The search concerns 10 crystals that contain bismuth, of which one with a longitudinal speed of sound of 3.5 km/s (within 0.1 km/s) is wanted. Each longitudinal speed of sound is calculated separately with PET-OMat-S in UPET. The mean atomic mass of each candidate is already known and is listed below.

```json
[
  {"candidate": "AlRu2BiO6 (R3)", "mean atomic mass (u)": 53},
  {"candidate": "Al3Ga3Bi2SbAs3 (Cm)", "mean atomic mass (u)": 88},
  {"candidate": "In3Bi2P (P3m1)", "mean atomic mass (u)": 132},
  {"candidate": "CuAgSnBi (Pmm2)", "mean atomic mass (u)": 125},
  {"candidate": "YPtBi (half-Heusler)", "mean atomic mass (u)": 164},
  {"candidate": "InSnBi (I4mm)", "mean atomic mass (u)": 148},
  {"candidate": "K2Pb3Bi (R-3m)", "mean atomic mass (u)": 151},
  {"candidate": "NaFeBi2O6 (R3)", "mean atomic mass (u)": 59},
  {"candidate": "TlBiTe2 (R-3m)", "mean atomic mass (u)": 167},
  {"candidate": "LuScBiP (P2_1/m)", "mean atomic mass (u)": 115}
]
```

Earlier results for crystals that contain bismuth show that a higher mean atomic mass mostly goes with a lower longitudinal speed of sound. This is used to guide the choice.

The first candidate is TlBiTe2, for which a longitudinal speed of sound of 2.4 km/s is obtained. This is too low, so a crystal with a lower mean atomic mass is taken next: CuAgSnBi, with 125 u. It gives 2.9 km/s. A straight line through the last two results places the target at a mean atomic mass of about 75 u. Of the remaining candidates, Al3Ga3Bi2SbAs3 comes nearest (88 u) and gives 4.1 km/s. With a straight line through the last two results, the target is placed at a mean atomic mass of about 106 u. Of the candidates left, LuScBiP is nearest, at 115 u, and the result is 3.5 km/s. The crystal sought is thus found after four runs.